Calculations with r2SCAN in VASP are used to find out at which pressure the volume per atom of Th5Sb3 (P6_3/mcm) equals 30.1 Å³, to within 0.1 Å³. The set of settings for which runs can be carried out is fixed to 0, 2, 4 and 8 GPa.

Starting at 8 GPa, the calculation returns 28.3 Å³. A result that is too low can be corrected with a known relation, namely that pressure lowers the volume per atom. Following it, the search continues at 4 GPa, which gives 29.4 Å³. A straight line through the last two runs reaches the target at about 1.5 GPa. The nearest available setting is 2 GPa, which gives 30.1 Å³. This result is within the tolerance, so the search ends here.